# Finding the biaxial strain in the (001) plane that gives Ge4TeSeS2 (Pm) the volume per atom we want

Our goal here is a volume per atom of 23.361 Å³ for Ge4TeSeS2 (Pm), within 0.090 Å³. We vary the biaxial strain in the (001) plane and calculate each setting with rev-vdW-DF2 in VASP 6.6.1. We can only run calculations at -2, -1, 0, +1 and +2 %, so those are the settings we have to work with.

The first run, at 0 %, gives 23.528 Å³. Right now we are too high. Here the physics helps: stretching a crystal usually gives it more volume. That points us to -1 %, which gives 23.078 Å³. The target of 23.361 Å³ falls between the results for -1 % and 0 %, two neighbouring settings, but neither result lands within the tolerance. The closer one is 0 %, at 23.528 Å³. If we draw a straight line between the two results, it reaches 23.361 Å³ at about -0.4 %.